### Share of Sn replaced by Bi as a control parameter for the lattice parameter a of NaSn3 (Cu3Au type)

Calculations with MACE-MPA-0 in MACE are used to find the share of Sn replaced by Bi at which the lattice parameter a of NaSn3 (Cu3Au type) is 4.738 Å, within 0.010 Å. Only the settings 0, 16.7, 66.7, 83.3 and 100 % are accessible to the calculations.

The first run, at 83.3 %, gives 4.937 Å. The first result lies above the target, but the direction in which to proceed cannot be inferred from one run. At 100 %, the value is 4.963 Å. The value moved away from the target. Reversing direction, the run at 16.7 % gives 4.774 Å. The straight line through the two most recent results meets the target at roughly 1 %. At 0 %, the nearest setting that can be used, the calculation gives 4.737 Å. The result is within the tolerance, so the search is complete after four runs.